The aim was to find the share of In replaced by Al at which the effective hole mass of In2AsP (Cm) reached 0.229 mₑ, within 0.009 mₑ. This was determined by calculations with PBE in VASP 6.6.1. Runs were possible only at the following settings: 25, 62.5, 75 and 100 %.

At 25 %, the initial calculation yielded 0.108 mₑ.

Because the opening run sat at an extreme of the range and its result fell short of the target, the search continued from the one side left open. Setting 62.5 % was tried next and yielded 0.224 mₑ. The value was within the tolerance, so the search concluded after two runs.